For ScInN2 (P4/mmm), the strain along [001] under uniaxial stress giving a volume per atom of 11.95 Å³ within 0.01 Å³ is located with PBEsol calculations in GPAW. The settings available for runs are limited to -1.5, -0.75, 0, +0.75 and +1.5 %.

A first run is made at 0 %, giving 11.87 Å³. It is known that stretching a crystal usually gives it more volume. With the current value too low, +0.75 % was therefore chosen next, and 11.91 Å³ was obtained. The linear estimate based on the last two runs is +1.50 %. Taking the nearest available setting, +1.5 %, yields 11.96 Å³. This result lies within the tolerance of the target value, so no further runs were made.